For ZnSn2O3 (P4/nmm), we want to find the pressure at which the lattice parameter a comes to 3.8886 Å, within 0.0020 Å. We answer this with calculations using PBE+D3(BJ) in VASP. The settings available to us are limited to 0, 0.5, 1 and 2 GPa, so the search has to stay within these values.

As a starting point we choose 0 GPa, and the calculation gives 3.9088 Å.

At this point the result is too high. Here a basic fact helps us: pressure usually shortens the lattice parameters. Following it, we choose 1 GPa for the next run and obtain 3.8883 Å.

We have reached 3.8886 Å within the tolerance, and the search ends here.

Interpolation between the calculated points puts the exact value of 3.8886 Å at about 0.985 GPa.